Calculations with PBE, carried out in VASP 6.6.1, are used to find the strain along [100] under uniaxial stress that brings the minimum direct gap of GaInP2 (Cm) to 0.717 eV, within 0.009 eV. The data cover the settings -0.75, 0, +0.75 and +1.5 % and no others.

The first run, at 0 %, gives 0.732 eV.
This is too high. A single run does not show which way to go, so a second run is made at +0.75 %. It gives 0.689 eV.
Settings 0 % and +0.75 % sit next to each other, and their results enclose 0.717 eV without either falling within the tolerance. Closest is 0 %, giving 0.732 eV. A linear estimate puts the target at about +0.26 %.